# Target density among crystals that contain sulfur

Using PBE+D3(BJ) in VASP, I calculate the density of 11 crystals that contain sulfur one at a time until one gives 7.17 g/cm³ within 0.20 g/cm³. For all candidates, the mean atomic mass is known in advance:

| candidate | mean atomic mass (u) |
|---|---|
| VSbS4 (P6_3/mmc) | 50.2 |
| TaInSe2S2 (Pm) | 86.3 |
| ZrW3Se2S6 (Imm2) | 82.8 |
| V2WMoS8 (P-6m2) | 53.2 |
| TiPtMo2S8 (P3m1) | 57.6 |
| VSn2Se3S3 (P3m1) | 69.1 |
| Re2Te2SeS (P3m1) | 123.1 |
| VW3Se7S (P3m1) | 98.9 |
| VSbS4 (P-6m2) | 50.2 |
| WMoTeS3 (P-6m2) | 83.9 |
| TiWMo2S8 (P3m1) | 56.7 |

Among crystals that contain sulfur, those with a higher mean atomic mass have mostly shown a higher density in earlier results. I relied on this when selecting candidates.

I start with WMoTeS3, whose density comes out at 7.38 g/cm³.

Too high, so next comes ZrW3Se2S6 with a lower mean atomic mass of 82.8 u, giving 7.27 g/cm³.

With this result, the search is complete. This is the crystal I was after.